# A crystal with a chosen elastic constant C44 among crystals of space group P-3m1

For 15 crystals of space group P-3m1 I look for an elastic constant C44 of 91.95 GPa, allowing 4.00 GPa. The elastic constant C44 is calculated in CP2K 2026.2 with PBE, one candidate after another. I list the volume per atom of each candidate as found in earlier calculations.

```
candidate   volume per atom (Å³)
KTlI2                       46.1
KTlBr2                      38.5
Ca2PbBr6                    32.4
CaCd2P2                     22.8
CaCd2As2                    25.0
Sc2AlN3                     10.5
LuGa2InO6                   12.3
Pb3Se2S                     29.2
Ca2PbCl6                    27.2
KTlCl2                      33.8
AlGaCu2Se4                  23.4
SiSn                        27.9
K2PtC2                      24.6
ScGa2InO6                   11.8
AlIn2N3                     11.6
```

In earlier results for crystals of space group P-3m1, crystals with a larger volume per atom mostly had a lower elastic constant C44. I rely on this when picking the next candidate.

1. CaCd2As2 comes first and gives 25.53 GPa.
2. The value falls short of the target. Next comes Sc2AlN3, with a smaller volume per atom of 10.5 Å³, and it gives 134.28 GPa.
3. Drawing a straight line through the two latest results, I expect the target at a volume per atom of roughly 16.1 Å³. Among those left, LuGa2InO6, at 12.3 Å³, is nearest, and I obtain 94.36 GPa.

This crystal fits 91.95 GPa, and it ends the search after three runs.